Among 13 crystals of space group Cm that contain selenium, we look for one with a formation energy of -0.480 eV/atom, to within 0.040 eV/atom. Candidates are calculated one after another with r2SCAN in GPAW. For each candidate, the mean atomic mass is already available:

| candidate | mean atomic mass (u) |
|---|---|
| Mg3Zn3Se5S | 58 |
| Mg2ZnCdSe2S2 | 56 |
| CdCu2SiSeS3 | 55 |
| GaAuHg2Se3S | 117 |
| Cs2Y2Hg2Se3S3 | 98 |
| Tl3AsSe2S | 125 |
| Zn4Se3S | 66 |
| CdHg3Te3Se | 147 |
| KTlAg6Se4 | 101 |
| Mg5PbSe4S2 | 59 |
| Mg5PbTe2Se4 | 75 |
| Cd2Pb3Te4Se | 144 |
| Sn4TeSe2S5 | 77 |

The choice is guided by earlier results for crystals of space group Cm that contain selenium: in these, a higher mean atomic mass mostly comes with a higher formation energy.

The first candidate is Zn4Se3S. Its formation energy comes out at -0.887 eV/atom. Too low, so a higher mean atomic mass is chosen: Cs2Y2Hg2Se3S3, at 98 u. Result: -1.505 eV/atom. The result for Cs2Y2Hg2Se3S3 moved away from the target, against the rule of thumb. The mean atomic mass is therefore not all that counts. The search continues. To raise the result, CdHg3Te3Se is taken next, with a higher mean atomic mass of 147 u. It gives -0.324 eV/atom. A straight line through the last two results puts the target at a mean atomic mass of about 141 u. Of the remaining candidates, Cd2Pb3Te4Se comes nearest (144 u). It gives -0.476 eV/atom. This crystal meets the target -0.480 eV/atom within the tolerance, so it is the one sought. The search ends after four runs.